Among 17 copper-doped crystals, I searched for a substitution energy of 5.217 eV within 0.200 eV, running LDA in VASP 6.6.1 for one candidate at a time.

Known distances to the site's neighbours from earlier calculations, per candidate:

| candidate | crystal structure | defect | mean distance to neighbours (Å) |
|---|---|---|---|
| Fe7Co | Im-3m | Cu-doped, cell of 32 atoms | 2.4148 |
| K2PtS2 | Immm | Cu-doped, cell of 35 atoms | 2.2988 |
| LiAg7 | Fm-3m | Cu-doped, cell of 32 atoms | 2.7671 |
| Mg2SiGeO6 | R3 | Cu-doped, cell of 40 atoms | 2.0893 |
| MgGeN2 | Pna2_1 | Cu-doped, cell of 32 atoms | 2.0261 |
| BaCdAsF | P4/nmm | Cu-doped, cell of 32 atoms | 2.7820 |
| MgZnO2 | P-4m2 | Cu-doped, cell of 32 atoms | 1.9532 |
| MgO | P4_2/mnm | Cu-doped, cell of 32 atoms | 1.9625 |
| ZnCd3S4 | P-43m | Cu-doped, cell of 32 atoms | 2.2612 |
| Al4Ni2AgRu | P4/mmm | Cu-doped, cell of 32 atoms | 2.5045 |
| Mg2PtSi | P6_3/mmc | Cu-doped, cell of 32 atoms | 2.4078 |
| CoNi3Si8 | Pmmm | Cu-doped, cell of 24 atoms | 2.3643 |
| RbKCl2 | P4/mmm | Cu-doped, cell of 32 atoms | 2.8820 |
| Co3Ni2Si10 | C2/m | Cu-doped, cell of 30 atoms | 2.3591 |
| MgAg2 | Immm | Cu-doped, cell of 27 atoms | 2.8062 |
| CoSi2 | fluorite | Cu-doped, cell of 24 atoms | 2.3654 |
| MgZnCd2O4 | P3m1 | Cu-doped, cell of 32 atoms | 1.9463 |

In copper-doped crystals, the distance to the site's neighbours and substitution energy have mostly moved in opposite directions in earlier results: a larger distance to the site's neighbours, a lower substitution energy. That is used to pick the next candidate.

I started with Cu-doped Fe7Co. Result: 0.581 eV. Since the value is too low, a smaller distance to the site's neighbours is needed. Cu-doped MgZnO2, with 1.9532 Å, gives 5.247 eV. That is close enough to 5.217 eV to be within the tolerance, so this crystal is the one sought.